# Biaxial strain in the (001) plane required for a target density of NaIn (Fd-3m)

Target: a density of 4.71 g/cm³ for NaIn (Fd-3m), within 0.01 g/cm³, set by biaxial strain in the (001) plane. Runs use r2SCAN in the unnamed code. The accessible settings are limited to -1.2, 0, +1.2 and +2.4 %.

At 0 %, the first result is 4.65 g/cm³. The current value is too low. It is known that stretching a crystal usually lowers its density, so the search moves to -1.2 % and obtains 4.71 g/cm³. This meets the target within the tolerance, and no further runs are needed.